Which biaxial strain in the (010) plane brings the density of YInN2 (P2_1/m) to its target value

Our aim was to locate the biaxial strain in the (010) plane at which YInN2 (P2_1/m) has a density of 7.270 g/cm³, allowing a deviation of 0.020 g/cm³, and we did this through a series of PBEsol calculations in VASP. Only the settings -1.5, 0, +1.5 and +3 % were available for runs, and no values between them have been computed.

At 0 %, the first calculation returned 7.133 g/cm³. The value obtained so far was too low, and since stretching a crystal usually lowers its density, the search moved to -1.5 %, which gave 7.271 g/cm³. Since this is within the tolerance, the search was complete.